Reaching a set uniaxial stress in InSb (rock salt) by varying the strain along [111] under uniaxial stress

The question is which strain along [111] under uniaxial stress gives InSb (rock salt) a uniaxial stress of 0.077 GPa, to within 0.010 GPa. I answered it with r2SCAN calculations in VASP. Runs are only available at -1, -0.5, +0.5 and +1 %.

At +1 % the result is 0.166 GPa.

More stretching needs more tensile stress. With the current value too high, that points to -0.5 %, and the run there gives -0.051 GPa.

Drawing a straight line through the last two results gives about +0.38 %. At +0.5 %, the closest setting, the result is 0.071 GPa.

That is within the tolerance, so the search stops here.